Target: a density of 2.5 g/cm³, within 0.1 g/cm³, among 13 crystals of space group C2 that contain sulfur. Candidates are computed in turn with PBE+D3(BJ) in VASP 6.6.1. The table gives the known mean atomic mass for every candidate.

| candidate | mean atomic mass (u) |
|---|---|
| Se5S | 71.2 |
| SeS2 | 47.7 |
| Li3AlGa2S6 | 31.6 |
| AlPTe2S2 | 62.9 |
| ZnCdP2S6 | 43.2 |
| Hg3SeS2 | 124.1 |
| NiPSeS2 | 46.6 |
| ScPTe2S2 | 65.9 |
| SeS11 | 36.0 |
| Li3Al2GaS6 | 28.1 |
| Te2S | 95.8 |
| GaPTe2S2 | 70.0 |
| InPTe2S2 | 77.5 |

Among crystals of space group C2 that contain sulfur, those whose mean atomic mass is higher have mostly shown a higher density in earlier results. The search uses this as a guide.

The search starts with Li3AlGa2S6, which gives 2.8 g/cm³. The result is too high. Next comes Li3Al2GaS6, whose mean atomic mass is lower (28.1 u). It gives 2.5 g/cm³. With this result the search has found its crystal, after two runs.